Among 13 crystals with the zinc-blende structure, we look for an elastic constant C44 of 193.2 GPa within 7.0 GPa. Candidates are run one after another, with PET-MAD-S 1.6+D3(BJ) in UPET 0.3.1. Earlier calculations give the volume per atom of each candidate. They are listed below.

```
candidate	volume per atom (Å³)
GaP	19.9
ZnS	19.3
HgS	25.7
AlP	20.2
InP	25.4
ZnSe	22.3
GeC	11.8
ZnO	11.7
AlSb	29.1
AlAs	22.6
HgSe	29.3
SiC	10.2
HgTe	34.9
```

Among crystals with the zinc-blende structure, volume per atom and elastic constant C44 mostly move in opposite directions: a larger volume per atom tends to mean a lower elastic constant C44. This guides our choice. The search begins with HgTe. The result is 15.3 GPa. The value is below the target. We move to a smaller volume per atom and try GeC (11.8 Å³), which gives 197.8 GPa. This crystal fits, and the search is done after two runs.